The aim is a mean nearest-neighbour distance of 2.4537 Å for MoSeS (P-6m2), within 0.0007 Å, by changing the biaxial strain in the (0001) plane. Each setting was calculated with PBE+D3(BJ), using GPAW. Since the calculations can only be done at -2.25, -1.5, -0.75 and 0 %, the question really comes down to which of these settings gets closest.

I started at 0 %, which gives 2.4635 Å.

The current result is too high, and stretching a crystal usually moves its atoms apart. Putting those two together, the next setting to try was -0.75 %. It gave 2.4587 Å.

A straight line through the last two runs reaches the target at about -1.53 %. The nearest setting available is -1.5 %, which gives 2.4541 Å.

That is within the tolerance, so the search stops here.